# Finding a crystal with a set effective hole mass among crystals of space group P3m1

The task was to find, among 10 crystals of space group P3m1, one whose effective hole mass was 0.26 mₑ within 0.02 mₑ. Candidates were calculated one at a time with optB86b-vdW in VASP.

The band gap of each candidate was known from earlier calculations:

| candidate | band gap (eV) |
|---|---|
| GaAlN2 | 2.8 |
| InAlN2 | 0.9 |
| Hf3Se2S4 | 0.5 |
| MgPbS2 | 1.1 |
| AlBSbP | 0.7 |
| AlBN2 | 4.2 |
| BeCdSeS | 0.9 |
| Al4TeSeS2 | 0.5 |
| Al6SbAs3P2 | 0.5 |
| Ga4TeSeS2 | 0.3 |

The choice was guided by earlier results for crystals of space group P3m1: a larger band gap mostly went with a larger effective hole mass.

The effective hole mass of Al4TeSeS2, the first candidate, was 0.31 mₑ. This was too high, so the next candidate had a smaller band gap: Ga4TeSeS2, at 0.3 eV. It gave 0.25 mₑ. With this result the crystal was identified, and the search was complete.